For Al2GaAs3 (P3m1), the aim is a minimum direct gap of 0.763 eV, within 0.020 eV, and the quantity to be varied is the biaxial strain in the (0001) plane. The calculations were carried out at the PBEsol level in the unnamed code. Calculations are, however, available only at 0, +0.5, +1 and +1.5 %, so the answer must be drawn from these settings alone.

The first run, at 0 %, gives 1.067 eV. At the extreme setting tried first, the value came out too high. This leaves only the settings on one side of it, and of these +0.5 % is the next to be tried, yielding 0.981 eV. Taking the last two results to lie on a straight line gives an estimate of about +1.77 %, and the run is made at the nearest available setting, +1.5 %. It gives 0.766 eV. With the target met to within the tolerance, nothing further is required.